This search looked for the thickness of a film with (111) faces that brought the density of states near the Fermi level of Ni (fcc) to 1.773 states/eV per atom, within 0.005 states/eV per atom, using PBE calculations in VASP. The calculations could be set up only at the following settings: 4.1, 10.2, 16.2 and 22.3 Å.

The starting point was 10.2 Å, where the value came out as 1.798 states/eV per atom.

The value was above the target. With only one run the direction was unknown, so a second run followed at 4.1 Å, giving 1.935 states/eV per atom.

The step had been in the wrong direction. A run at 16.2 Å, on the opposite side, gave 1.770 states/eV per atom.

This met the target within the tolerance. In all, three runs were made.